# Target Fermi velocity of Ga2TeS (P4/mmm): determination of the pressure

Calculations with AM05 in VASP determine the pressure at which the Fermi velocity of Ga2TeS (P4/mmm) comes to 9.724 ×10⁵ m/s, within 0.020 ×10⁵ m/s. Runs can be performed at 0, 1, 2 and 4 GPa and at no other setting.

Starting at 0 GPa gives 9.374 ×10⁵ m/s. The first run used an extreme setting and gave a value that is too low, which leaves settings on one side only. The next is 2 GPa, giving 9.579 ×10⁵ m/s. A linear estimate from the last two runs puts the target near 3.4 GPa. The closest setting available is 4 GPa, which gives 9.734 ×10⁵ m/s. At 4 GPa, 9.734 ×10⁵ m/s meets the target of 9.724 ×10⁵ m/s, after three runs.